**Locating a crystal with a chosen elastic constant C33 among crystals of space group P-3m1**

We look for a crystal among 10 crystals of space group P-3m1 whose elastic constant C33 is 258.71 GPa, to within 20.00 GPa. Each candidate is calculated separately with PET-OMat-S, using UPET 0.3.1.

The table below lists the mean nearest-neighbour distance of each candidate, known from earlier calculations.

```
candidate,mean nearest-neighbour distance (Å)
KEuAu2As2,2.8500
MgZn2Se2S,2.6500
HfTiN2,2.2256
Fe2Co3Pt,2.4527
Co3B,2.1268
SrMg2Bi2,3.0745
Cr2Si,2.4543
Y2O3,2.2797
CrMo5N6,2.1467
NbMnP2,2.4079
```

Earlier results for crystals of space group P-3m1 show that those with a larger mean nearest-neighbour distance mostly have a lower elastic constant C33. This guides the choice of the next candidate.

The first candidate is Co3B. Its elastic constant C33 comes out as 339.40 GPa.

The result is above the target. We therefore choose a candidate with a larger mean nearest-neighbour distance, namely HfTiN2 (2.2256 Å), and obtain 505.04 GPa.

Against expectation, the value for HfTiN2 moved away from the target. We keep in mind that the mean nearest-neighbour distance is only a rough guide and carry on. We are above the target and go to a larger mean nearest-neighbour distance: the calculation for Cr2Si, with a mean nearest-neighbour distance of 2.4543 Å, yields 264.66 GPa.

That meets the target of 258.71 GPa, so the search stops with this crystal.